# Solving for the thickness of a film with (10-10) faces at which AlN (wurtzite) reaches a target surface energy

We seek the thickness of a film with (10-10) faces at which AlN (wurtzite) has a surface energy of 1.978 J/m², within 0.009 J/m². The calculations use PET-OMat-S in UPET 0.3.1. The search is limited to the settings 5.4, 8.1, 10.8 and 13.5 Å.

The search begins at 8.1 Å. This gives 2.142 J/m². This is too high. One run does not show which way to go. A second run at 5.4 Å gives 1.983 J/m². The target of 1.978 J/m² is met within the tolerance. The search stops here.